# Screening crystals of space group I-4 by minimum direct gap

I searched 8 crystals of space group I-4 for a minimum direct gap of 2.6 eV, allowing 0.1 eV either way, calculating one candidate at a time with LDA+U in SIESTA. The geometries were relaxed with PBEsol in a separate step before I ran these calculations. Here are the candidates with their mean atomic mass, which I had before the search.

| candidate | mean atomic mass (u) |
|---|---|
| NaCuRe2O8 | 48.9 |
| LiAuRe2O8 | 58.7 |
| NaAuRe2O8 | 60.0 |
| KAuRe2O8 | 61.4 |
| CuAuRe2O8 | 63.4 |
| Al2AsPO8 | 24.0 |
| B2AsPO8 | 21.3 |
| NaInRe2O8 | 53.2 |

The choice of candidates follows earlier results for crystals of space group I-4: there, those whose mean atomic mass is higher mostly have a minimum direct gap that is smaller. The search began with B2AsPO8, which gave a minimum direct gap of 4.8 eV. Too high. I picked NaCuRe2O8 next, with a higher mean atomic mass of 48.9 u, and obtained 2.6 eV. The value is close enough to 2.6 eV, so this crystal is the one I wanted, found after two runs.